We search 8 crystals that contain hafnium for a Debye temperature of 584.6 K, within 9.0 K, running PET-MAD-S 1.6 in UPET on a single candidate at each step. For each candidate, earlier calculations supply the mean nearest-neighbour distance, shown in the table that follows.

| candidate | structure | mean nearest-neighbour distance (Å) |
|---|---|---|
| HfAl2 | P6/mmm | 2.71 |
| Mg4HfN4 | P-43m | 2.09 |
| HfTiWMoSi4 | Pmm2 | 2.61 |
| ZrHf2TiN4 | Pmm2 | 2.22 |
| HfTi2C3 | I4/mmm | 2.16 |
| HfWN2 | Ama2 | 2.19 |
| Zr4Hf3N7 | C2/m | 2.26 |
| ZrHf3Nb4N8 | P-6m2 | 2.23 |

Earlier results for crystals that contain hafnium show that those with a larger mean nearest-neighbour distance mostly have a lower Debye temperature. This guides the choice of the next candidate. The search begins with ZrHf2TiN4. Its Debye temperature comes out at 536.2 K. The result lies below the target. We move to a smaller mean nearest-neighbour distance and take Mg4HfN4 (2.09 Å), which yields 590.4 K. This meets the target of 584.6 K, and the search stops after two runs.